Search among crystals of four elements for a target shear modulus

The search covers 11 crystals of four elements, with a target shear modulus of 13.4 GPa and a tolerance of 3.0 GPa. Calculations are made with SevenNet-l3i5 in SevenNet, one candidate at a time.

The table below lists the volume per atom of every candidate, as obtained in earlier calculations.

| candidate | structure | volume per atom (Å³) |
|---|---|---|
| AlGaAg2Se4 | Aem2 | 25.895 |
| SrCaCu2S4 | P4/mmm | 20.458 |
| GdNiRuSi2 | I-4m2 | 16.132 |
| MnAl2FeF10 | C2/m | 12.494 |
| TaCoNiIr | Pmmm | 13.302 |
| BiSbN2Cl2 | Cmmm | 19.494 |
| Ni3PtSiGe3 | Pm | 14.055 |
| MgZn4HgO6 | Cm | 13.291 |
| ScZrTaO6 | P4_2nm | 12.537 |
| Ta2NbCN2 | P3m1 | 11.200 |
| NaZr2BiO6 | C2/m | 17.123 |

For crystals of four elements, earlier calculations indicate that the shear modulus is mostly lower where the volume per atom is larger. Candidates are selected with this in mind. A shear modulus of 87.6 GPa is obtained for ScZrTaO6, the first candidate. Since the value is too high, SrCaCu2S4 is calculated next for its larger volume per atom of 20.458 Å³. The result is 22.4 GPa. This is too high, so a crystal with a larger volume per atom is taken next: AlGaAg2Se4, with 25.895 Å³. It gives 13.9 GPa. The crystal sought is thus identified after three runs.